Target: a density of states near the Fermi level of 1.514 states/eV per atom, within 0.010 states/eV per atom, among 11 crystals of space group Immm. Each candidate is calculated in turn with optB86b-vdW in VASP. All structures had been relaxed with PBEsol before these calculations. The mean atomic mass of each candidate is already known:

| candidate | mean atomic mass (u) |
|---|---|
| Sc3CoC4 | 30.2 |
| Sc3FeC4 | 29.8 |
| Sr3Fe2O5 | 45.5 |
| TiGe2 | 64.4 |
| Fe2MoB4 | 35.8 |
| Zr2HfN3 | 67.2 |
| Ni2Pt | 104.2 |
| Sc3RuC4 | 35.5 |
| Sc3NiC4 | 30.2 |
| TiNbSi2 | 49.2 |
| CrB4 | 19.0 |

In crystals of space group Immm, earlier results link a higher mean atomic mass mostly to a higher density of states near the Fermi level. This trend guides which candidate comes next.

1. The first candidate is Sc3FeC4, with a density of states near the Fermi level of 0.380 states/eV per atom.
2. To raise the result, Ni2Pt is chosen for its higher mean atomic mass of 104.2 u. It gives 1.508 states/eV per atom.

The result is within tolerance, and the search ends with this crystal after two runs.